# Adjustment of biaxial strain in the (001) plane to reach the required mean nearest-neighbour distance of Al2InAsP2 (I-4m2)

For Al2InAsP2 (I-4m2), the biaxial strain in the (001) plane was sought at which the mean nearest-neighbour distance equalled 2.3993 Å to within 0.0020 Å. All runs used PET-OMAD-S in UPET. Runs were restricted to -3, -1.5, 0, +1.5 and +3 %.

The first run, at 0 %, gave 2.4220 Å.
The last result was too high. The next setting, −1.5 %, was chosen on the side indicated by the fact that stretching a crystal usually moves its atoms apart. It gave 2.4103 Å.
By linear estimate from the two latest runs, the target lay near −2.9 %. The next run used −3 % and gave 2.3989 Å.
The tolerance was met, and the search ended here.